**Solution: choosing among crystals of three elements by minimum direct gap**

We look among 14 crystals of three elements for one with a minimum direct gap of 1.5 eV, within 0.1 eV. Each candidate is calculated separately with r2SCAN+D3(BJ) in GPAW. The table below lists the mean nearest-neighbour distance for each candidate, taken from earlier calculations.

| candidate | structure | mean nearest-neighbour distance (Å) |
|---|---|---|
| Al2GaP3 | I-4m2 | 2.361 |
| LiZnN | half-Heusler | 2.097 |
| MgSn3O4 | I4mm | 2.072 |
| HfSn3Se8 | P-3m1 | 2.692 |
| CuAgCl2 | P4/mmm | 2.656 |
| ZrSn3Se8 | P-3m1 | 2.704 |
| SrPbF4 | P4/nmm | 2.315 |
| ZnBeS2 | P3m1 | 2.160 |
| WMoS4 | P-6m2 | 2.402 |
| ScB5N6 | P-62m | 1.502 |
| LiAuI4 | P2_1/c | 2.725 |
| PtSnSe4 | P2/m | 2.551 |
| MoSnS4 | P-6m2 | 2.497 |
| Hf2Se3S | Pm | 2.602 |

Earlier results for crystals of three elements show that those with a larger mean nearest-neighbour distance mostly have a smaller minimum direct gap. We use this to decide which candidate to try next.

We start with MgSn3O4 and obtain 2.2 eV.

The value exceeds the target. Next is SrPbF4, with a larger mean nearest-neighbour distance, namely 2.315 Å. The calculation gives 4.7 eV.

The result for SrPbF4 moved away from the target, against the rule of thumb. So the mean nearest-neighbour distance is not all that counts, and we continue the search. Since the value is too high, the next choice is LiAuI4, whose mean nearest-neighbour distance is larger at 2.725 Å. The result is 0.8 eV.

The linear estimate through the last two points is a mean nearest-neighbour distance of about 2.651 Å. We calculate CuAgCl2, whose mean nearest-neighbour distance of 2.656 Å is closest, and get 1.5 eV.

The search ends here, since this is the crystal we wanted.